Among 10 antimony-doped crystals, a crystal with a substitution energy of 3.1 eV, within 0.2 eV, is sought. Calculations with PBEsol in VASP are carried out for one candidate after another.

The distance to the site's neighbours of each candidate, known from earlier calculations, is listed in the following table.

```
candidate    crystal structure                                                             defect  mean distance to neighbours (Å)
MgRh2O4                 spinel                                         Sb-doped, cell of 28 atoms                           2.1522
Si3Ge2SnC2                P3m1                                         Sb-doped, cell of 32 atoms                           2.2003
In3AsP2                   Pmm2                                         Sb-doped, cell of 24 atoms                           2.7563
Mg2Zn2Te3Se                 Pm  Sb-doped, +2% biaxial strain in the (001) plane, cell of 32 atoms                           2.7170
Ba2TiSnO6                Fm-3m                                         Sb-doped, cell of 40 atoms                           2.0427
NiPt4Mo2Si5                 Pm                                         Sb-doped, cell of 24 atoms                           2.6862
SrSiO3        cubic perovskite                                         Sb-doped, cell of 40 atoms                           2.0219
SrSi2                CdI2 type                                         Sb-doped, cell of 27 atoms                           2.6526
PtTeSe                    P3m1                                         Sb-doped, cell of 27 atoms                           2.6551
Be3CdSeS3                 P3m1                                         Sb-doped, cell of 32 atoms                           2.3584
```

In the earlier results for antimony-doped crystals, the substitution energy was mostly lower for crystals whose distance to the site's neighbours is larger. This trend guided the order in which candidates were examined.

First, Sb-doped In3AsP2 is calculated, giving a substitution energy of 0.5 eV. The last value lies below the target. Moving to a smaller distance to the site's neighbours, Sb-doped Be3CdSeS3 (2.3584 Å) is calculated, and 3.1 eV is obtained. The target 3.1 eV is thereby met, so this crystal was taken as the one looked for.